## Matching a required minimum direct gap within crystals that contain arsenic

There are 14 crystals that contain arsenic to choose from, and the goal is a minimum direct gap of 0.896 eV within 0.080 eV. Candidates are calculated in turn with PBE+D3(BJ) in VASP. These runs start from structures that had already been relaxed with r2SCAN. For each candidate the mean atomic mass is already available, as listed here.

```
candidate          mean atomic mass (u)
Al2AsP (P-4m2)                    39.96
Al2AsP (R3m)                      39.96
AlGa2As3 (Imm2)                   65.20
Al3AsP2 (P3m1)                    36.30
Al5AsP4 (Imm2)                    33.37
AlGa4As5 (Imm2)                   68.05
Al4Sb3As (R3m)                    68.52
In3AsP2 (P3m1)                    80.22
AlGa2Sb2As (Imm2)                 80.81
GaAs (wurtzite)                   72.32
Al2AsP (Cm)                       39.96
Ga3AsP2 (P3m1)                    57.67
Al5SbAs3P (R3m)                   51.24
AlGaInAs3 (P3m1)                  72.72
```

Among crystals that contain arsenic, a higher mean atomic mass has mostly gone with a smaller minimum direct gap in earlier results, so the next candidate is chosen accordingly. I started with In3AsP2 and got a minimum direct gap of 0.170 eV. Too low. The next candidate is AlGa2As3, whose mean atomic mass is lower at 65.20 u, and it gives 0.949 eV. The value is acceptably close to 0.896 eV, which makes this crystal the answer.